# Finding the biaxial strain in the (100) plane that gives Ti2NbMoS8 (C2/m) a target in-plane stress

At which biaxial strain in the (100) plane does the in-plane stress of Ti2NbMoS8 (C2/m) reach -0.501 GPa, within 0.050 GPa? Calculations with GFN1-xTB in tblite 0.8.0 answer this. Calculations are available only at the following settings: -1, -0.5, +0.5 and +1 %.

The first run, at +0.5 %, gives 0.218 GPa. So far the result is too high. It is known that more stretching needs more tensile stress. The search therefore continues with -1 % and obtains -0.523 GPa.

After two runs, the setting -1 % gives -0.523 GPa and meets the target of -0.501 GPa. Exactly -0.501 GPa would follow at about -0.955 %, interpolated between the runs.